Which of 8 films that contain sulfur has an ionisation energy of 5.416 eV, within 0.020 eV? We calculate the ionisation energy with PBE+D3 in SIESTA, one candidate after another. Before these calculations, the crystal structures are relaxed with PBE. For each candidate, the band gap is already known from earlier calculations:

```
candidate,crystal structure,film,band gap (eV)
Au2S3(010),Fdd2,10.8 Å,0.22
ZnHgTeS(11-20),R3m,8.6 Å,1.37
Cd3TeSeS(010),Imm2,8.8 Å,1.33
Si2SO3(001),–,"7 Å, S at the surface",2.95
AlGa3S6(010),Cm,3.7 Å,1.38
Zn4CdSe4S(100),Imm2,4.1 Å,2.68
ZnCdHgS3(010),Cm,4.1 Å,2.24
Zn2TeS(11-20),R3m,4.1 Å,3.10
```

Earlier results for films that contain sulfur show that those with a larger band gap mostly have a higher ionisation energy. This guides the choice of candidates.

We begin with Au2S3(010), which gives 5.124 eV. The result is too low. A larger band gap points to Cd3TeSeS(010), with 1.33 eV, and the calculation gives 5.429 eV. With this value within the tolerance, the search has found its crystal after two runs.